## Which of the crystals that contain indium has the wanted band gap

Sought is a crystal among 12 crystals that contain indium whose band gap lies within 0.07 eV of 0.57 eV. Calculations use LDA in SIESTA, one candidate after another. All structures come from an earlier relaxation with PBE, a different method. For all candidates, the mean atomic mass is given below:

| candidate | structure | mean atomic mass (u) |
|---|---|---|
| Al3In3AsP5 | Cm | 55 |
| Al3InN4 | Cm | 31 |
| AlGaIn2N4 | Cm | 48 |
| GaIn2Sb2As | P3m1 | 103 |
| Ga3InO6 | Cm | 42 |
| AlGaIn3As3N2 | Cm | 69 |
| In2O3 | Pbcn | 56 |
| AlGaIn2N4 | P222_1 | 48 |
| In2SiGeO7 | Imma | 40 |
| AlGa3InAs5 | R3m | 73 |
| In4AsP2N | R3m | 76 |
| ScAlInN3 | Imm2 | 38 |

Earlier results for crystals that contain indium show that those with a higher mean atomic mass mostly have a smaller band gap. This guides the choice of the next candidate.

First comes AlGaIn3As3N2. Its band gap is 0.00 eV. To bring the value up, Al3In3AsP5 is taken next, since its mean atomic mass is lower (55 u). The result is 1.19 eV. From the last two results, a linear estimate points to a mean atomic mass of about 62 u. Of the remaining crystals, In2O3, at 56 u, is nearest. It gives 0.59 eV. Match found. The search is complete after three runs.